Question: at which biaxial strain in its plane does the electron affinity of TiSn2Se6 (single layer) reach 5.81 eV, within 0.01 eV? We answer this with r2SCAN calculations in VASP 6.6.1. Runs are only possible at 0, +1, +2 and +4 %.

At 0 %, the first calculation gives 5.72 eV.

The opening run used one end of the settings. Its value is below what we want. Only the settings on one side can help now. With +2 %, the result is 5.81 eV.

This value is close enough to the target of 5.81 eV. The search took two runs.